The biaxial strain in the (100) plane needed for a target band gap in BaCl2 (Pnma)

This search looks for the biaxial strain in the (100) plane at which the band gap of BaCl2 (Pnma) hits 4.976 eV to within 0.006 eV, using PBE as implemented in GPAW. Keep in mind that the geometries were taken from a PBEsol relaxation done beforehand. Calculations can be done at -0.75, 0, +0.75 and +1.5 %, and at no other setting.

Starting point: 0 %, which gives 5.030 eV. Too high, but one point says nothing about the direction. A second run at +0.75 % gives 5.067 eV.

A linear estimate from the last two runs points to about -1.09 %. We run at the closest available setting, -0.75 %, and get 4.977 eV. This is within the tolerance, and the search is complete after three runs.